Our task is to find the biaxial strain in the (0001) plane that brings the in-plane stress of Y2GeSb2Te7 (P3m1) to 1.23 GPa, within 0.20 GPa. Each trial is a calculation with LDA, run in CP2K 2026.2. The available settings are limited to -3, -1.5, +1.5 and +3 %. Other settings cannot be computed.

We start at -3 %. The result is -2.74 GPa.

Here the result is too low. Since more stretching needs more tensile stress, we can tell where to look rather than guess. The next run uses +1.5 %, and it yields 1.16 GPa. We are now within the tolerance, and the search is complete.